Here is a search problem. For Si (diamond), at which share of Si replaced by C does the density come to 3.21 g/cm³ within 0.06 g/cm³? The runs use PBE in ABINIT. The available settings are limited to 0, 37.5, 50, 87.5 and 100 %.

At 37.5 %, the first calculation gives 2.89 g/cm³. The result falls short, and we do not yet know which way to move. Trying 87.5 % gives 3.37 g/cm³.

With the target between the values at 37.5 % and 87.5 %, we choose 50 % next. This gives 3.18 g/cm³. This is within the tolerance, so the search ends here.